## Setting the minimum direct gap of Al2O3 (R-3c): a search over strain along [1-100] under uniaxial stress

Calculations with AM05 in SIESTA 5.4.2 determine the strain along [1-100] under uniaxial stress at which Al2O3 (R-3c) has a minimum direct gap of 6.234 eV, to within 0.004 eV. Before these calculations, all structures had been relaxed with r2SCAN. Runs are available only at -1.6, -0.8, 0, +0.8 and +1.6 %.

Run 1 at 0 % yields 6.196 eV. The result falls short of the target, but one point does not fix the direction. Second run at +0.8 %: 6.106 eV. Moving the other way, to −0.8 %, gives 6.236 eV. The result lies within tolerance. Total: three runs. Interpolating between the runs gives about −0.760 % for exactly 6.234 eV.

Complete run log, in sequence:

| strain (%) | minimum direct gap (eV) |
|---|---|
| 0 | 6.196 |
| 0.8 | 6.106 |
| −0.8 | 6.236 |